**Finding the strain along [0001] under uniaxial stress that gives Sb2TeSe2 (R-3m) a chosen band gap**

The task is to find the strain along [0001] under uniaxial stress at which Sb2TeSe2 (R-3m) has a band gap of 0.75 eV, within 0.01 eV. The calculations use HSE06+D3 in VASP 6.6.1. The available settings are limited to -2, -1, 0, +1 and +2 %.

At 0 %, the first calculation gives 0.82 eV. This is too high. One run does not show which way to go, so a second run follows at -2 %. It gives 0.69 eV.

A straight line through the last two runs reaches the target near -1.1 %. The nearest available setting is -1 %, which gives 0.75 eV. This lies within the tolerance. The search ends after three runs.